### Locating the biaxial strain in the (110) plane at which ZrHfO4 (P-4m2) attains a given in-plane stress

The aim of this series is to determine at which biaxial strain in the (110) plane the in-plane stress of ZrHfO4 (P-4m2) reaches 2.986 GPa, within 0.600 GPa. Calculations with PBE in Quantum ESPRESSO 7.5 are used to answer this. Runs are possible at -1.6, -0.8, +0.8 and +1.6 % and at no other settings.

The initial run was made at -1.6 % and produced -6.682 GPa. It is established that more stretching needs more tensile stress. Given that the value so far is too low, the next setting to examine is -0.8 %, and its result is -3.187 GPa. A straight line through the last two runs reaches the target at about +0.61 %. The nearest available setting is +0.8 %, which gave 2.819 GPa. This value agrees with the target of 2.986 GPa within the tolerance, and the search ends here.